Calculations with PET-OMat-S, performed in UPET, are used to locate the biaxial strain in the (100) plane at which NiPdSi2 (Pmc2_1) has a density of 6.812 g/cm³, within 0.004 g/cm³. Within this study, a crystal can be computed at -3, -2, -1 and 0 % only.

The search begins at 0 %, where the result is 6.786 g/cm³. It is well established that stretching a crystal usually lowers its density. As the current result was too low, the setting -2 % was the sensible next choice, and it returned 6.844 g/cm³. A straight line through the previous two results meets the target at approximately -0.9 %. Running at the nearest available setting, -1 %, gives 6.814 g/cm³. With this result inside the tolerance, the search is complete after three runs.